**Finding the strain along [1-100] under uniaxial stress that gives Zr2Ti3N5 (R-3m) a chosen uniaxial stress**

The aim is a uniaxial stress of −4.06 GPa for Zr2Ti3N5 (R-3m), within 0.70 GPa, and the setting to vary is the strain along [1-100] under uniaxial stress. Each run is a PBE calculation in VASP. Keep in mind that the only settings I am able to compute are -2, -1, +1 and +2 %.

Starting at +1 %, I find 3.54 GPa. So far the result is too high, and I know that more stretching needs more tensile stress. That points me to −2 %. It gives −7.52 GPa. If the value changed linearly, the target would be reached at about −1.1 %. The closest available setting is −1 %. It gives −3.68 GPa. This is close enough to the target of −4.06 GPa, and the search ends after three runs.